Goal: find, among 13 crystals that contain indium, one with a formation energy of -1.394 eV/atom (±0.090 eV/atom). Each candidate is calculated in turn with PBE in VASP 6.6.1. The mean atomic mass is already known for each candidate:

| candidate | structure | mean atomic mass (u) |
|---|---|---|
| In3Te2S | P-3m1 | 105 |
| YSc4AlInN7 | Imm2 | 36 |
| Hf3V2In4Ru2 | Pbam | 118 |
| InCuSn | P3m1 | 99 |
| YScAl8In2N12 | Cm | 31 |
| In8As3P5 | Pm | 81 |
| In2O3 | Pnma | 56 |
| In2NiCuAg4 | Pmm2 | 98 |
| CsTi2InO6 | P4/mmm | 44 |
| Al2In2BiSbP2 | Pm | 85 |
| InGaZnO4 | Imma | 45 |
| InAgO2 | R3m | 64 |
| YInO3 | R32 | 50 |

The choice uses a trend from earlier results for crystals that contain indium: where the mean atomic mass is higher, the formation energy is mostly higher too.

Starting with Al2In2BiSbP2: -0.083 eV/atom. Too high. A lower mean atomic mass should help, so CsTi2InO6 (44 u) comes next and yields -2.175 eV/atom. Joining the last two results by a straight line, the target falls at a mean atomic mass of about 59 u. Next is In2O3, at 56 u: -1.361 eV/atom. This crystal fits, so the search stops.